The formation energy across crystals of three elements and a match to the target

Here is how I searched 13 crystals of three elements for a formation energy of −3.0249 eV/atom, to within 0.0500 eV/atom. Each candidate was calculated separately with PBEsol in VASP.

I already had the mean nearest-neighbour distance of every candidate from previous calculations, listed below.

| candidate | mean nearest-neighbour distance (Å) |
|---|---|
| Sn3TeSe2 (P2/m) | 3.0047 |
| NbCo6Mo (P-6m2) | 2.4502 |
| Ta3CrC2 (P6_3/mmc) | 2.2699 |
| CrPbO4 (Cmmm) | 1.9475 |
| AlInF6 (R-3) | 1.8470 |
| BaBe2Sb2 (I4/mmm) | 2.7259 |
| SbSeI (Pnma) | 2.8174 |
| Al2AsP (Pmc2_1) | 2.3906 |
| Ni7IrSi8 (Cm) | 2.2835 |
| Mg6SnP (Amm2) | 2.8211 |
| ErPt2Si2 (I4/mmm) | 2.5311 |
| InBiO3 (Pnma) | 2.1846 |
| RbNbS3 (Amm2) | 2.4994 |

The choice was guided by earlier results on crystals of three elements: those with a larger mean nearest-neighbour distance mostly also have a higher formation energy.

The first candidate was BaBe2Sb2. Its formation energy is −0.3404 eV/atom.

The result exceeded the target, and a candidate with a smaller mean nearest-neighbour distance was chosen, AlInF6 at 1.8470 Å. This gave −3.0407 eV/atom.

That makes this the crystal I was after, matching −3.0249 eV/atom closely enough.